### Adjusting the biaxial strain in the (001) plane to obtain the required c-axis Drude plasma energy in Rh (fcc)

This section determines, by PW91 calculations in SIESTA 5.4.2, the biaxial strain in the (001) plane that brings the c-axis Drude plasma energy of Rh (fcc) to 10.550 eV with a tolerance of 0.020 eV. The crystal structures were relaxed beforehand with PBEsol, a different method from the one used for the values here. The set of permitted settings is limited to -1.6, -0.8, +0.8 and +1.6 %, and any run must use one of these.

At +1.6 %, the starting point, the result is 10.067 eV.

Next is +0.8 %, which gives 10.196 eV. It was chosen because the first run, at an extreme of the range, gave a value below the target, so only one side of the range was left to search.

Fitting a straight line to the last two results puts the target at roughly −1.40 %. The closest setting that can be used is −1.6 %, and it gives 10.547 eV.

The target is reached to within tolerance, and the search ends.